To find the pressure that brings the lattice parameter a of Si3Ge (P-4m2) to 3.8280 Å (within 0.0040 Å), a series of LDA calculations was run in VASP 6.6.1. Runs are available only at 0, 1.5, 3 and 6 GPa.

At 0 GPa, the starting point, the result is 3.8691 Å.

At this stage the value is too high. Given that pressure usually shortens the lattice parameters, 3 GPa is the setting to try. It returns 3.8296 Å.

Since this is within tolerance, the search ends after two runs.